We search for the share of La replaced by Bi at which the lattice parameter c of LaInO3 (Pnma) reaches 5.6046 Å within 0.0010 Å, using LDA calculations in CP2K. The available settings are limited to 0, 25, 50, 75 and 100 %.

The search begins at 25 %, which gives 5.6539 Å.

This is too high, and a single run does not show which way to go, so we add a run at 75 %. It gives 5.6020 Å.

Between 25 % and 75 %, where the target lies, we try 50 % and obtain 5.6053 Å.

The search therefore ends after three runs, since the result falls within the tolerance.

Interpolation between the runs gives about 55.3 % as the setting for exactly 5.6046 Å.